Looking through crystals of space group Cm for a suitable band gap

Using VASP 6.6.1 with HSE06, the band gap is calculated for one candidate at a time, to find which of 11 crystals of space group Cm has a value of 1.058 eV, within 0.200 eV. Before these calculations, the crystal structures were relaxed with PBEsol, which is another method.

The table below lists the known mean atomic mass for each of the candidates.

```
candidate	mean atomic mass (u)
Si4Ge5Sn	59
Ge3Sn2Te2Se2S	90
Sn2SeS	87
GaAlAs2	62
Al3InSb2AsP	68
LuAl2InO6	44
Cd4Te2SeS	102
NaLi2Sc3N3Cl3	27
WMo2TeO12	43
ZrTiN2O	37
AlGa3In2As3P3	65
```

Among crystals of space group Cm, the band gap has mostly been found to decrease as the mean atomic mass becomes higher in earlier results, so this helped decide which candidate to try next.

For the first candidate, AlGa3In2As3P3, the calculated band gap is 1.599 eV. This is too high, so the next candidate has a higher mean atomic mass: Al3InSb2AsP, with 68 u. It gives 1.484 eV. Since the result is above the target, a crystal with a higher mean atomic mass is chosen next. This is Sn2SeS, whose mean atomic mass is 87 u, and it gives 1.009 eV. This matches the target of 1.058 eV within the tolerance, so the search among the crystals ends here.